# A crystal with the wanted minimum direct gap among crystals of two elements

Here is how I searched 9 crystals of two elements for a minimum direct gap of 1.1 eV, within 0.2 eV. The runs used WC in GPAW, one candidate at a time. All crystal structures come from an earlier relaxation with PBEsol.

The table lists the mean atomic mass of each candidate. These values were known beforehand.

```
candidate	structure	mean atomic mass (u)
Al2O3	C2/m	20
SiO2	Cc	20
NaCl	rock salt	29
HfO2	P3_121	70
InS	Pnnm	73
TiO2	Pbcn	27
ScCl3	P6_3/m	38
Zn3P2	P4_2/nmc	52
ZnTe	P6_3mc	96
```

Earlier results help here. For crystals of two elements, those with a higher mean atomic mass mostly show a smaller minimum direct gap. So the mean atomic mass guides the search.

The first run was for NaCl. It gave a minimum direct gap of 5.0 eV.

Too high. Next was InS, with a higher mean atomic mass of 73 u. The result was 1.4 eV.

The result was above the target. So I went to a higher mean atomic mass and chose ZnTe (96 u). That gave 1.2 eV.

That matches 1.1 eV within the tolerance. This is the one. It took three runs.